# Pressure required for a target minimum direct gap in Al2GaAs2P (P3m1)

The question considered is which pressure brings the minimum direct gap of Al2GaAs2P (P3m1) to 1.818 eV, with a tolerance of 0.020 eV. It is answered by revPBE calculations in Quantum ESPRESSO. The crystal structures were relaxed beforehand with PBEsol. Calculations are available only at the following settings: 0, 1.5, 3, 4.5 and 6 GPa.

Starting at 0 GPa, the value obtained is 1.530 eV.

A value that is too low at the outermost setting leaves only one direction open. This was the outcome of the first run, and the search continued with 3 GPa, which gave 1.726 eV.

From the last two points, a linear estimate puts the target at roughly 4.4 GPa. The nearest setting is 4.5 GPa, where the result is 1.809 eV.

As the result falls within the tolerance, the search is complete.